Target: a band gap of 2.07 eV for SiGe3O8 (Cmmm), within 0.02 eV. The setting varied is biaxial strain in the (001) plane, and each run is carried out with PBEsol in VASP. No intermediate settings are available, as runs are limited to 0, +1, +2 and +3 %.

The search begins with a run at 0 %. The result is 2.23 eV. The first run used a setting at the end of the available range, and its result was too high. Only settings on one side therefore remain, and the next to try is +2 %, which gives 2.04 eV. The runs at 0 % and +2 % fall on either side of the target. A run at +1 %, which lies between them, yields 2.12 eV. The search ends without a match. Settings +1 % and +2 % are adjacent and bracket 2.07 eV, yet both results fall outside the tolerance. Of the two, +2 % comes closest with 2.04 eV, and linear interpolation places the target at roughly +1.6 %.

The table below lists every run described above, in the order in which it was carried out.

| strain (%) | band gap (eV) |
|---|---|
| 0 | 2.23 |
| 2 | 2.04 |
| 1 | 2.12 |